The aim is to find, among 13 films with (010) faces that contain tellurium, a crystal whose band gap is 0.750 eV, to within 0.050 eV. Candidates are calculated one after the other using PBE in the unnamed code.

Earlier calculations already give the mean nearest-neighbour distance for every candidate, as listed here.

| candidate | crystal structure | film | mean nearest-neighbour distance (Å) |
|---|---|---|---|
| Ge2Sb2Te5(010) | Cm | 6.1 Å | 2.767 |
| Cd5Te4Se(010) | R3m | 6.9 Å | 2.762 |
| Zn2Cd2Hg2Te3S3(010) | – | 9 Å, S at the surface | 2.547 |
| MgCd4Te4S(010) | Cm | 6.9 Å | 2.690 |
| Rb2NiTe2(010) | Immm | 12.3 Å | 2.970 |
| Cd2Hg3Te3Se2(010) | Cm | 6.9 Å | 2.711 |
| CdHg4TeSe4(010) | Imm2 | 9.0 Å | 2.653 |
| K6Au6Ge3Te4Se8(010) | – | 10 Å, Te at the surface | 2.657 |
| SnPb4Te2S3(010) | I4mm | 12.5 Å | 2.858 |
| Sb2As2Te3S3(010) | C2/m | 8.0 Å | 2.478 |
| Ge2BiSbTe5(010) | Cm | 12.3 Å | 2.823 |
| K2SiPbTe4(010) | C2/m | 6.3 Å | 2.899 |
| Bi2Sb2Te5Se(010) | Cm | 6.4 Å | 2.829 |

The choice here is guided by earlier results for films with (010) faces that contain tellurium, where a larger mean nearest-neighbour distance has mostly come with a smaller band gap. The first crystal calculated is MgCd4Te4S(010). Its band gap is 1.666 eV. Too high. Moving to a larger mean nearest-neighbour distance, the next choice is Rb2NiTe2(010) (2.970 Å), which yields 0.000 eV. From a straight line through the last two points, the target corresponds to a mean nearest-neighbour distance of roughly 2.844 Å. Among the remaining crystals, SnPb4Te2S3(010) with 2.858 Å comes closest. It gives 0.485 eV. A straight line through the last two results puts the target at a mean nearest-neighbour distance of about 2.797 Å. Of the candidates left, Ge2BiSbTe5(010) comes nearest, at 2.823 Å, and gives 0.580 eV. Drawing a straight line through the two latest results, the target should lie near a mean nearest-neighbour distance of 2.760 Å. The closest remaining candidate is Cd5Te4Se(010) (2.762 Å), which yields 1.432 eV. That is too high, so the next candidate has a larger mean nearest-neighbour distance: Ge2Sb2Te5(010), with 2.767 Å. It gives 0.752 eV. This is the crystal that was being looked for, so the search ends here.